**Finding the thickness of a film with (111) faces that gives Mg2C (antifluorite) the wanted band gap**

We look for the thickness of a film with (111) faces that brings the band gap of Mg2C (antifluorite) to 1.175 eV, with a tolerance of 0.010 eV. The calculations use HSE12s as implemented in VASP 6.6.1. We used crystal structures relaxed earlier with HSE06. Runs can be carried out at 9.4, 12.5, 15.7 and 18.8 Å but not in between or beyond these settings.

The search begins at 12.5 Å, with a result of 1.311 eV. This is too high, and a single run does not show which way to go, so a second run follows at 18.8 Å. It gives 1.445 eV. We went the wrong way, so the next run goes to 9.4 Å instead. It gives 1.176 eV. Since this lies within the tolerance, no further runs are needed.